# Ba2SrTi3O9 (Pm): matching a target in-plane stress through the biaxial strain in the (001) plane

We searched for the biaxial strain in the (001) plane at which Ba2SrTi3O9 (Pm) had an in-plane stress of -2.27 GPa, allowing a deviation of 0.50 GPa. All runs used MACE-MPA-0+D3(BJ) in MACE 0.3.16. We could only run calculations at -2.4, -1.2, +1.2 and +2.4 %, so we limited the search to these settings.

The first run, at +1.2 %, gave 2.14 GPa. We were too high at this stage. Since more stretching needs more tensile stress, we moved to -2.4 %, on the side that should correct this. That run gave -5.99 GPa.

We drew a straight line through the last two results. It crossed the target at about -0.8 %, so we ran the nearest available setting, -1.2 %, and got -2.23 GPa. Since this was close enough to the target of -2.27 GPa, no further runs were needed.